Which of the crystals that contain indium has the wanted band gap

Goal: among 10 crystals that contain indium, find one whose band gap is 0.195 eV within 0.040 eV. Calculations use PBEsol in the unnamed code, one crystal at a time. For each candidate, the mean nearest-neighbour distance is known from earlier calculations:

```
candidate     structure  mean nearest-neighbour distance (Å)
Ti4In2NO          P-3m1                                2.298
GaInAs2            Pmm2                                2.508
Y2Al2InN5           R3m                                2.235
ScIn2Cu3O6         C2/m                                1.902
AlInBAs3           Imm2                                2.333
Ga2InN3           P-3m1                                2.159
InNi4             P-6m2                                2.487
InCu2Sb           P-6m2                                2.580
TaInO4             P2/c                                1.963
AlGaIn2Sn8P4      P-6m2                                2.803
```

In crystals that contain indium, a smaller band gap mostly goes with a larger mean nearest-neighbour distance, according to earlier results. This guides the search. For GaInAs2, the first candidate, the band gap is 0.000 eV. Too low. Next is InNi4, whose mean nearest-neighbour distance is smaller, at 2.487 Å. The result is 0.000 eV. That falls short. A smaller mean nearest-neighbour distance should help, so we take AlInBAs3 with 2.333 Å. It yields 0.176 eV. The result meets the target of 0.195 eV, so this is our crystal.